### Crystals of two elements: selection by minimum direct gap

Which of 10 crystals of two elements has a minimum direct gap of 1.959 eV, within 0.080 eV? To answer this, the minimum direct gap is computed with RPBE+D3, using GPAW, for one candidate at a time. Values of the mean nearest-neighbour distance for the candidates are known from earlier calculations and are collected below.

| candidate | structure | mean nearest-neighbour distance (Å) |
|---|---|---|
| Li3As | P6_3/mmc | 2.51 |
| Li3Bi | P6_3/mmc | 2.74 |
| Li3Sb | P6_3/mmc | 2.67 |
| Li3N | P6_3/mmc | 2.04 |
| BP | R-3m | 1.87 |
| Li3P | P6_3/mmc | 2.44 |
| InP | zinc blende | 2.57 |
| GaAs | wurtzite | 2.48 |
| InSe | P-6m2 | 2.68 |
| InTe | R3m | 2.83 |

In earlier results for crystals of two elements, those with a larger mean nearest-neighbour distance mostly had a smaller minimum direct gap. The search relies on this trend when choosing candidates.

For the first candidate, BP, the calculated minimum direct gap is 2.485 eV.

The result lies above the target, so the search turns to Li3N, whose mean nearest-neighbour distance of 2.04 Å is larger. Its calculated value is 2.246 eV.

This is too high, so the next candidate should have a larger mean nearest-neighbour distance: Li3P, with 2.44 Å. It gives 2.166 eV.

Because the last result is too high, the search moves to a crystal with a larger mean nearest-neighbour distance, namely Li3As (2.51 Å). The result is 2.011 eV.

Since this result is within the tolerance of the target value, the search among the candidates is complete.